Suppose a longitudinal speed of sound of 4.706 km/s is required, within 0.070 km/s. Which of 11 crystals of space group P-4m2 provides it? We calculate candidates one at a time, using the unnamed plane-wave code with PBEsol. For each candidate, the mean nearest-neighbour distance from earlier calculations is listed here.

| candidate | mean nearest-neighbour distance (Å) |
|---|---|
| GaIn3As2P2 | 2.52 |
| Al3CuP2S2 | 2.31 |
| AlInAs2 | 2.51 |
| GaInAsP | 2.47 |
| MgCdO2 | 2.04 |
| CuInS2 | 2.33 |
| In2Ni2SnSb | 2.66 |
| NbAl2W5 | 2.56 |
| Ga2SbAs | 2.52 |
| ZrTiNi2Ge2 | 2.46 |
| Y2O3 | 2.25 |

Among crystals of space group P-4m2, earlier results show that the longitudinal speed of sound is mostly lower where the mean nearest-neighbour distance is larger. This rule guides the search.

The first candidate is Y2O3, whose longitudinal speed of sound comes out as 6.076 km/s.

To bring the result down, the search picks a crystal with a larger mean nearest-neighbour distance: GaIn3As2P2 (2.52 Å). It gives 4.543 km/s.

From a linear estimate, the target corresponds to a mean nearest-neighbour distance near 2.49 Å. The closest remaining crystal is AlInAs2, at 2.51 Å, and its result is 4.722 km/s.

Since this crystal meets the target, the search is complete after three runs.